Screening crystals of four elements by volume per atom

Among 8 crystals of four elements I want to find one with a volume per atom of 13.24 Å³, within 0.20 Å³. The volume per atom is computed with CHGNet 0.3.0+D3(BJ) in the chgnet package for one candidate after another.

For every candidate the mean atomic mass is known in advance, as the following table shows.

| candidate | structure | mean atomic mass (u) |
|---|---|---|
| H4CN2O | Pnma | 7.5 |
| Sr2TiSnO6 | I4/m | 43.8 |
| Cs2LiMoF6 | Fm-3m | 48.3 |
| BaSrTi2O6 | P4/mmm | 41.7 |
| Ba2YGaTe5 | Cmc2_1 | 119.0 |
| LiMoP2O8 | P2_1/c | 24.4 |
| HfTi2GeO8 | P2 | 39.6 |
| YAl2In2N5 | Cm | 44.3 |

Earlier results tell me that, for crystals of four elements, the volume per atom mostly follows the mean atomic mass. This guides which candidate I try next.

I start with LiMoP2O8, whose volume per atom comes out at 11.87 Å³. That is too low, so I turn to a crystal with a higher mean atomic mass: HfTi2GeO8, at 39.6 u. It gives 11.92 Å³. The value falls short, so I look for a higher mean atomic mass and pick Sr2TiSnO6, at 43.8 u. Its result is 12.69 Å³. Too low, then. I move to YAl2In2N5, whose mean atomic mass is higher at 44.3 u, and get 13.80 Å³. So the search finds nothing. My results, read together with the rule behind the search, put the wanted mean atomic mass between 43.8 u and 44.3 u, yet I have no untried candidate in that range. For reference, the closest value was the one for Sr2TiSnO6, 12.69 Å³.